## Screening crystals of space group R3m for a target minimum direct gap

Of 16 crystals of space group R3m, which reaches a minimum direct gap of 1.0 eV (tolerance 0.1 eV)? Each candidate is calculated in turn with PBEsol in SIESTA 5.4.2. The mean atomic mass is already known for each candidate:

\begin{tabular}{lr}
\hline
candidate & mean atomic mass (u) \\
\hline
Ga5AsP4 & 55 \\
CdHgS2 & 94 \\
Ga5In2P7 & 57 \\
ZnHg2PbS4 & 100 \\
ZnHg2PbTe4 & 148 \\
Mg2Zn3Te3Se2 & 79 \\
ZnHgSeS & 94 \\
AlGaSbP & 62 \\
Zn4CdTe5 & 101 \\
MgSe & 52 \\
ZnHg2PbSe4 & 124 \\
ScGaO3 & 33 \\
Mg4HgS5 & 46 \\
AlGaO3 & 29 \\
KNO3 & 20 \\
GaBP2 & 36 \\
\hline
\end{tabular}

For crystals of space group R3m, mean atomic mass and minimum direct gap have mostly moved in opposite directions in earlier results: a higher mean atomic mass, a smaller minimum direct gap. Candidates are picked accordingly.

1. First candidate: MgSe, with a minimum direct gap of 2.6 eV.
2. A higher mean atomic mass should lower the result. Candidate ZnHg2PbSe4 (124 u) gives 0.3 eV.
3. A linear estimate through the last two points gives a mean atomic mass of about 102 u. Candidate Zn4CdTe5 (101 u) is nearest and gives 1.1 eV.

This crystal meets the target within tolerance, found after three runs. End of search.